Searching crystals that contain antimony for a target maximum zone-centre phonon frequency without LO shift

Among 12 crystals that contain antimony, we seek one whose maximum zone-centre phonon frequency without LO shift equals 322.69 cm⁻¹ within 20.00 cm⁻¹. The maximum zone-centre phonon frequency without LO shift is computed with MACE-MPA-0 in MACE 0.3.16, for a single candidate per run.

The following table gives the known mean atomic mass of the candidates.

| candidate | structure | mean atomic mass (u) |
|---|---|---|
| In2Ni3Sb2 | Cm | 92.75 |
| Na2Li4InSb | R-3m | 38.79 |
| Li4NbSbO6 | C2 | 28.20 |
| GaBiSbAs | R3m | 118.85 |
| Al2Ga2Sb3P | P-4m2 | 73.71 |
| In2SbP | R-3m | 95.59 |
| Cd2SbI | R-3m | 118.37 |
| SrCaSb4O12 | P-31m | 44.82 |
| AlBSb2 | R3m | 70.33 |
| Na7Pt4Sb | R3 | 88.58 |
| FeNiSb | P-62m | 78.77 |
| Mn2CoCuSb2 | P-4m2 | 79.31 |

For crystals that contain antimony, earlier results indicate that the maximum zone-centre phonon frequency without LO shift is mostly lower when the mean atomic mass is higher. The next candidate is chosen with this in mind.

We begin with FeNiSb. Result: 259.73 cm⁻¹. Since we are below the target, we move to a lower mean atomic mass. AlBSb2, at 70.33 u, gives 458.20 cm⁻¹. From a linear estimate through the two most recent results, the target should lie at a mean atomic mass of about 76.09 u. The next candidate is Al2Ga2Sb3P, with 73.71 u, and it gives 312.01 cm⁻¹. This crystal is therefore the one we were looking for, and the search ends after three runs.